**Tuning the mean nearest-neighbour distance of ZrHfCN (P3m1) by share of Hf replaced by Nb**

At which share of Hf replaced by Nb does the mean nearest-neighbour distance of ZrHfCN (P3m1) reach 2.2485 Å, within 0.0020 Å? We answered this with calculations using PBE in the unnamed plane-wave code. The available runs are restricted to 0, 33.3, 66.7 and 100 %, and intermediate settings were not computed.

A first calculation at 0 % yields 2.3058 Å.
With the first run at an extreme setting giving too high a value, there was only one way to go, and 33.3 % was run next, giving 2.2660 Å.
The change was in the right direction but too small, and the next run, at 66.7 %, goes further. It gives 2.2536 Å.
The last step helped but did not go far enough, so 100 %, further along, came next and gave 2.2476 Å.
The result falls within the tolerance, so no further runs are needed. In total the search took four runs.